At which biaxial strain in the (0001) plane does the volume per atom of Sc2TaNbSe6 (R3) reach 23.2 Å³, within 0.1 Å³? We answer this with PBE calculations in VASP. Runs are only possible at the following settings: 0, +1, +2 and +3 %.

The search begins at 0 %, with a result of 22.6 Å³.

It is well established that stretching a crystal usually gives it more volume. With the current value too low, the sensible next choice is +2 %, and it yields 23.1 Å³. This meets the tolerance, and the search ends here, having taken two runs in total.